We are given 10 crystals of space group Im-3m. We look for one whose shear modulus equals 25.33 GPa to within 3.00 GPa. Each candidate is calculated separately with SevenNet-l3i5 in SevenNet 0.13.0.

We already know the volume per atom for every candidate from earlier calculations. They are collected in the following table.

```
candidate	volume per atom (Å³)
Fe5Mo3	12.57
Ti3Ru5	14.55
Al7Pd3	17.06
RuW7	16.07
Y4In3Cu	25.76
Fe7Ru	11.63
Te3Se	29.85
CsK3Br4	35.97
YAl3F12	14.27
Zr4Ni7Ge6	14.37
```

We can use a trend found in earlier results for crystals of space group Im-3m. In these crystals, the shear modulus is mostly lower where the volume per atom is larger. That guides our choice.

1. The search begins with Ti3Ru5, which gives 67.84 GPa.
2. The last result lies above the target. We pick Y4In3Cu, since its volume per atom of 25.76 Å³ is larger. Its result is 16.93 GPa.
3. The result falls short of the target. The next candidate should have a smaller volume per atom. We take Al7Pd3, whose volume per atom is 17.06 Å³, and obtain 24.26 GPa.

This is within the tolerance. So this crystal is the one we were looking for.